This entry searches 8 crystals of space group R-3c that contain oxygen for one with a mean nearest-neighbour distance of 2.1723 Å, allowing 0.0200 Å. I calculate candidates in turn with SevenNet-l3i5+D3(BJ), using SevenNet. For all candidates the mean atomic mass is known in advance:

```
candidate	mean atomic mass (u)
KBe2BO3F2	17.10
LiAsO3	25.97
LiNbO3	29.57
LiBiO3	52.78
LuYO3	62.37
LiNO3	13.79
LiPO3	17.18
NaBiO3	55.99
```

For crystals of space group R-3c that contain oxygen, those whose mean atomic mass is higher have mostly had a mean nearest-neighbour distance that is larger as well, according to earlier results. That guides which candidate comes next.

The first candidate is LiNbO3, and its mean nearest-neighbour distance comes out as 1.9747 Å. That is too low, so the next candidate should have a higher mean atomic mass: LiBiO3, with 52.78 u. It gives 1.9465 Å. The result for LiBiO3 moved away from the target, against the rule of thumb, so mean atomic mass is not all that matters. The search continues. Since the value is too low, a higher mean atomic mass is needed. LuYO3 has 62.37 u and gives 2.1751 Å. This is the crystal that was looked for, so the search ends here.